I want to find, among 12 crystals of space group R3, one with a band gap of 3.315 eV, within 0.100 eV. I compute the candidates one after another with PBE in CP2K. Before these calculations, I had relaxed the crystal structures with PBEsol.

I use the known mean atomic mass of each candidate, given in this table:

```
candidate	mean atomic mass (u)
MgZn5Se6	69
YAl2InO6	35
MgZn5S6	45
AlGa4InSb6	96
Cr3FeSi4	41
Pt3TeSe3S2	113
Mg2TiGeO6	27
Co3NiSi3Ge	49
Al4NiPt3	94
Na2HfMoO6	42
MgZn5Te6	93
GaIn3O6	51
```

In earlier results for crystals of space group R3, the ones with a higher mean atomic mass have mostly shown a smaller band gap. This guides which candidate I try next. My first calculation is for MgZn5S6. It gives 2.353 eV. Since the result falls short of the target, I choose Mg2TiGeO6, with a lower mean atomic mass of 27 u. It yields 3.258 eV. With this crystal the target is met, and I end the search after two runs.